From 12 crystals of space group Imm2 that contain selenium, find one with a Young's modulus of 31.93 GPa, to within 2.00 GPa. Candidates are calculated singly with PET-MAD-S 1.6+D3(BJ) in UPET 0.3.1.

The volume per atom of each candidate is known from earlier calculations:

| candidate | volume per atom (Å³) |
|---|---|
| Mg5Hg2Te6Se | 32.44 |
| W2TeSe3 | 22.03 |
| Be2HgTe2Se | 24.18 |
| Cd4HgTe4Se | 33.35 |
| MgHg4Se4S | 27.78 |
| Zn5TeSeS3 | 21.50 |
| Mg2HgTe2Se | 31.44 |
| W3MoSe2S6 | 18.63 |
| Zn5Hg2Te6Se | 28.82 |
| CdHg4TeSe4 | 30.22 |
| Mo2TeSe3 | 21.91 |
| MgZn4Se4S | 22.34 |

Earlier results for crystals of space group Imm2 that contain selenium show that those with a larger volume per atom mostly have a lower Young's modulus. This guides the choice of the next candidate.

The first candidate is Zn5Hg2Te6Se, with a Young's modulus of 53.98 GPa.

Since the value is too high, the search moves to a larger volume per atom. The choice is Cd4HgTe4Se (33.35 Å³), which gives 31.92 GPa.

Match found. The search is complete after two runs.